**Strain along [110] under uniaxial stress as a handle on the uniaxial stress of TiO2 (I4_1/amd)**

What we want is the strain along [110] under uniaxial stress at which TiO2 (I4_1/amd) has a uniaxial stress of 3.363 GPa, give or take 0.300 GPa. To find it, we run PBEsol calculations in Quantum ESPRESSO 7.5. The runs available to us cover -2, -1, +1 and +2 %, and nothing in between.

Our first run is at +1 %, and it returns 1.716 GPa. We are too low at this point. The physics helps here: more stretching needs more tensile stress. So we move to +2 %, and that gives 3.465 GPa. Close enough to 3.363 GPa, and the search ends after two runs.